For HfSi2 (Cmcm), the share of Hf replaced by Zr that brings the lattice parameter c to 7.509 Å within 0.005 Å was sought through calculations with PET-OMAD-S in UPET. Only the values 0, 25, 50, 75 and 100 % can be sampled in the calculations.

A first run was made at 75 % and gave 7.482 Å.

As the value was too low and the direction of change was not yet known, a second run was made at 100 %. It gave 7.508 Å. The value agrees with the target of 7.509 Å within the tolerance, and the search was therefore stopped after two runs.